# Searching crystals that contain zinc for a target minimum direct gap

The search covers 11 crystals that contain zinc. The goal is a minimum direct gap of 3.49 eV, within 0.10 eV. Each candidate is calculated in turn with PBEsol+D3(BJ) in SIESTA 5.4.2. The mean atomic mass of each candidate is already known:

```
candidate            mean atomic mass (u)
ZnCdAsI (P3m1)                       94.9
ZnO (P4_2/mnm)                       40.7
ZnCd4Se5 (I-4m2)                     91.0
Mg3ZnO4 (Pm-3m)                      25.3
ZnSiO3 (R-3)                         28.3
ZnO (wurtzite)                       40.7
Mg3Zn3Te5S (P3m1)                    78.3
Zn2Al2O5 (P6_3/mmc)                  29.4
Zn4SeS3 (Pm)                         54.6
ZnCdS2O8 (Amm2)                      30.8
Mg2ZnCdO4 (P3m1)                     36.3
```

For crystals that contain zinc, earlier results link mean atomic mass and minimum direct gap. A higher mean atomic mass usually comes with a smaller minimum direct gap. The next candidate is chosen on this basis.

The first candidate is ZnO (wurtzite). Its minimum direct gap comes out at 0.97 eV. This is below the target. A candidate with a lower mean atomic mass is needed, and Mg3ZnO4 (25.3 u) is chosen. It gives 3.50 eV. This crystal is the one sought. No further candidates need checking.